We ask at which share of Mo replaced by W the lattice parameter a of MoS2 (single layer) reaches 3.127 Å, within 0.001 Å, and answer this with Stillinger-Weber calculations in LAMMPS 22 Jul 2025. Runs are available at 0, 25, 50, 75 and 100 % and at no other settings.

A first run at 25 % returns 3.120 Å. The value lies below the target. With only one point we cannot tell the direction, so we tried 0 % next and obtained 3.117 Å. A straight line through the last two runs reaches the target at about 83 %. The nearest available setting is 75 %, which gives 3.125 Å. The linear estimate based on the last two runs is about 94 %. Running at 100 %, the nearest setting on offer, gives 3.128 Å. That result lies within the tolerance, and no further runs were needed. The search took four runs in total.

All of the runs described above are summarised in the following table, in chronological order.

```
share replaced (%),a (Å)
25,3.120
0,3.117
75,3.125
100,3.128
```